## Exercise: tuning the density of Zn3TeO6 (R3) through the biaxial strain in the (0001) plane

We want the biaxial strain in the (0001) plane at which Zn3TeO6 (R3) has a density of 6.279 g/cm³. A deviation of up to 0.010 g/cm³ is acceptable. The calculations use SevenNet-l3i5 in SevenNet. Runs are possible only at the settings -3.6, -2.4, -1.2 and 0 %.

A first calculation at 0 % yields 6.194 g/cm³. The value so far is too low. We know that stretching a crystal usually lowers its density. This tells us which side to search. The next setting is −2.4 %, and it gives 6.369 g/cm³. A straight line through the last two runs reaches the target at about −1.2 %. The nearest available setting is −1.2 %. It gives 6.281 g/cm³. The value matches the target within the tolerance. The search is complete after three runs.